# Selecting from films that contain aluminium by electron affinity

The question was which of 11 films that contain aluminium came to an electron affinity of 2.707 eV, within 0.100 eV. Candidates were calculated one after the other with PBE in CP2K 2026.2.

Earlier calculations had given the mean nearest-neighbour distance for every candidate. These values are listed below.

| candidate | crystal structure | film | mean nearest-neighbour distance (Å) |
|---|---|---|---|
| AlAs(110) | zinc blende | 12.2 Å | 2.4650 |
| AlBN2(11-20) | P3m1 | 5.7 Å | 1.5503 |
| AlInTeC(11-20) | R3m | 7.2 Å | 2.2010 |
| AlP(110) | zinc blende | 11.7 Å | 2.3578 |
| ScAlN2(11-20) | R3m | 8.2 Å | 1.9212 |
| Al2PN(11-20) | P3m1 | 6.9 Å | 1.9697 |
| AlIn2N3(110) | – | 11 Å, Al at the surface | 2.0221 |
| AlGaO3(0001) | – | 9 Å, Ga at the surface | 1.8761 |
| AlInCdO4(11-20) | R3m | 8.4 Å | 1.9894 |
| Sc2Al5N7(110) | – | 11 Å, Sc at the surface | 1.9095 |
| AlAgSeS(010) | Cc | 4.1 Å | 2.3440 |

Among films that contain aluminium, a larger mean nearest-neighbour distance had mostly gone with a larger electron affinity in earlier results. The search was steered by this.

1. Run 1 was on AlAs(110). The electron affinity came to 4.326 eV.
2. Too high, so a crystal with a smaller mean nearest-neighbour distance was taken next: AlInCdO4(11-20) (mean nearest-neighbour distance 1.9894 Å). It gave 4.755 eV.
3. AlInCdO4(11-20) went the wrong way, against the rule of thumb. The mean nearest-neighbour distance evidently did not decide the result alone. Continued. To bring the value down toward the target, a smaller mean nearest-neighbour distance was tried: AlBN2(11-20), at 1.5503 Å, which gave 2.712 eV.

The value fell within the tolerance, so the search ended with this crystal.